The aim is to find the pressure at which Hf2NiRuSi2 (R-3m) has a density of 9.899 g/cm³, to within 0.020 g/cm³. The runs use LDA in VASP 6.6.1. We can only run the calculations at 0, 1.5, 3 and 6 GPa.

The search opens with a run at 0 GPa, which gives 9.554 g/cm³.
The current value is too low. From physics, pressure raises the density. That points us to 1.5 GPa, and the run gives 9.643 g/cm³.
A linear estimate based on the last two runs gives 5.8 GPa. Next is 6 GPa, the closest available setting, with a result of 9.898 g/cm³.
The result matches the target within the tolerance, so we stop here.